Using PET-OMAD-S in UPET, we calculate the minimum optical phonon frequency of 11 crystals of space group Cm that contain phosphorus one by one until a value of 87.35 cm⁻¹, within 3.00 cm⁻¹, is found.

The mean nearest-neighbour distance of each candidate is known from earlier calculations and is listed in the following table.

| candidate | mean nearest-neighbour distance (Å) |
|---|---|
| In3Sb3As2P4 | 2.59 |
| Nb3AsP2 | 2.53 |
| AlGa4As2P3 | 2.38 |
| Ga6AsP5 | 2.36 |
| In4SbAs2P | 2.62 |
| Al2In4PN5 | 2.07 |
| Al7As3P4 | 2.39 |
| In5Bi2AsP2 | 2.63 |
| Al3SbAsP | 2.44 |
| InP2N3 | 1.75 |
| Al2InSbP2 | 2.44 |

The choice of the next candidate follows a tendency seen in earlier results for crystals of space group Cm that contain phosphorus, where a larger mean nearest-neighbour distance mostly goes with a lower minimum optical phonon frequency.

The search begins with In3Sb3As2P4. Its minimum optical phonon frequency is 20.86 cm⁻¹.

With the result below the target, we continue with Al2In4PN5, whose mean nearest-neighbour distance is smaller at 2.07 Å. It gives 66.92 cm⁻¹.

A straight line through the last two results puts the target at a mean nearest-neighbour distance of about 1.84 Å. Of the crystals left, InP2N3 comes nearest, with 1.75 Å, and gives 148.04 cm⁻¹.

For the wanted crystal, the guiding rule and the computed results point to a mean nearest-neighbour distance in the range from 1.75 Å to 2.07 Å. None of the candidates not yet tried lies within that range, and so the search stops after the three runs. The nearest value we obtained was 66.92 cm⁻¹, for Al2In4PN5.